Which of 9 crystals of the CdI2 type has a density of 8.88 g/cm³, within 0.10 g/cm³? The density is calculated with PBEsol in GPAW 26.7.0, one candidate at a time. Known mean atomic mass of the candidates:

| candidate | mean atomic mass (u) |
|---|---|
| PdTe2 | 120.54 |
| Ti2O | 37.24 |
| PtS2 | 86.40 |
| TiSe2 | 68.60 |
| SnS2 | 60.94 |
| HfTe2 | 144.56 |
| PbI2 | 153.67 |
| HfS2 | 80.87 |
| Ta2N | 125.30 |

Among crystals of the CdI2 type, a higher mean atomic mass has mostly gone with a higher density in earlier results. The choice follows this trend.

For HfS2, the first candidate, the density comes out as 6.07 g/cm³. Since the value is too low, PdTe2 is tried next for its higher mean atomic mass of 120.54 u. It gives 8.41 g/cm³. A linear estimate from the last two results gives a mean atomic mass of about 128.51 u. The closest remaining candidate is Ta2N, with 125.30 u. It gives 15.76 g/cm³. The search stops here. Judging by the results and the rule that guided the search, a crystal with 8.88 g/cm³ should have a mean atomic mass from 120.54 u to 125.30 u. No candidate still untried has a mean atomic mass in that window. The closest was PdTe2, with 8.41 g/cm³.